The task is to find which of 14 crystals with the cubic perovskite structure has a Young's modulus of 162 GPa, within 10 GPa. The Young's modulus is calculated with SevenNet-l3i5 in SevenNet 0.13.0, one candidate at a time.

We begin from the formation energy of the candidates, available from earlier calculations and listed below.

\begin{tabular}{lr}
\hline
candidate & formation energy (eV/atom) \\
\hline
YAlO3 & -3.19 \\
LiPbBr3 & -0.93 \\
SrRuSe3 & -0.46 \\
KMgF3 & -3.33 \\
RbPbI3 & -1.06 \\
PbTiO3 & -2.29 \\
KHgCl3 & -1.14 \\
LaAlO3 & -3.31 \\
ScAlO3 & -2.83 \\
NbPbO3 & -1.92 \\
BaTiO3 & -3.08 \\
CaCuH3 & -0.31 \\
MgTiO3 & -2.51 \\
LaAuO3 & -1.39 \\
\hline
\end{tabular}

For crystals with the cubic perovskite structure, previous results indicate that the formation energy and the Young's modulus tend to move in opposite directions, those with a higher formation energy mostly having a lower Young's modulus. We use this to pick candidates.

The search starts with MgTiO3. Its Young's modulus is 216 GPa. Too high. Following the rule of thumb, we choose NbPbO3, whose formation energy of -1.92 eV/atom is higher, and find 165 GPa. Since the result is within the tolerance, the search has found its crystal.